We are given 15 crystals that contain tin. We look for one whose band gap equals 2.11 eV to within 0.09 eV. Each candidate is calculated separately with LDA in GPAW. All crystal structures had been optimized with r2SCAN before the calculations. The mean atomic mass of each candidate is already known. It is listed below.

```
candidate	structure	mean atomic mass (u)
CaSn2PbO6	I-42m	58.07
Zr2SiSnO8	I-4m2	38.10
Cd2Sn2AsP3	C2	78.76
Zn2SiSnO6	R3	37.35
Ba2TiSnO6	Amm2	53.72
Ba3Ti2SnO9	Cmmm	51.36
NbSnPb2O6	P4/mmm	72.20
CdSn2Pb3Se6	Cmmm	120.44
GeSn3O8	Pmmm	46.40
CaCu2Sn2	P4/nmm	80.92
Cu5AuSn2	Pmm2	94.02
Sn2SeS3	R-3m	68.76
WMoSn2O10	Pm	48.37
In5CuAgSn	P4mm	108.03
SrSnP	P4/nmm	79.10
```

We can use a trend found in earlier results for crystals that contain tin. In these crystals, the band gap is mostly smaller where the mean atomic mass is higher. That guides our choice.

Step 1: calculate CaSn2PbO6. The result is 1.56 eV. Too low. Next comes GeSn3O8, with a lower mean atomic mass of 46.40 u. It yields 0.74 eV. With GeSn3O8, the search took a step backwards. The mean atomic mass is evidently not the only influence. We keep searching. We are below the target. We therefore move to a lower mean atomic mass. The candidate Zn2SiSnO6 has 37.35 u and gives 2.11 eV. This is within the tolerance. So this crystal is the one we were looking for.